# Tuning the Young's modulus of GaN (zinc blende) through the share of Ga replaced by Al

Using UPET with PET-OMat-S, we search for the share of Ga replaced by Al at which the Young's modulus of GaN (zinc blende) comes to 260.8 GPa within 2.0 GPa. Runs are only possible at the following settings: 0, 25, 50, 75 and 100 %.

The search begins at 100 %, with a result of 308.1 GPa. With the first run already at an end of the range and its value too high, there was just one direction left to go. Moving that way to 75 % gave 295.2 GPa. A linear estimate through the two most recent results points to about 8 %. At 0 %, the nearest setting available, we get 262.0 GPa. With the result inside the tolerance around the target of 260.8 GPa, the search is complete.